Control of density in Pt6SiGe2 (P-6) by biaxial strain in the (11-20) plane

At which biaxial strain in the (11-20) plane does the density of Pt6SiGe2 (P-6) come to 16.62 g/cm³, within 0.01 g/cm³? Calculations with PBEsol, performed in the unnamed plane-wave code, are used to answer this. Calculations are available only at the following settings: -2.4, -1.6, -0.8 and 0 %.

At −2.4 %, the initial run gives 16.67 g/cm³. With the result too high, the next setting is chosen on the side indicated by physics: stretching a crystal usually lowers its density. The run at −1.6 % returns 16.65 g/cm³.

The previous step moved toward the target without reaching it. A run further on, at −0.8 %, yields 16.62 g/cm³. The result is close enough to the target, and the search stops after three runs.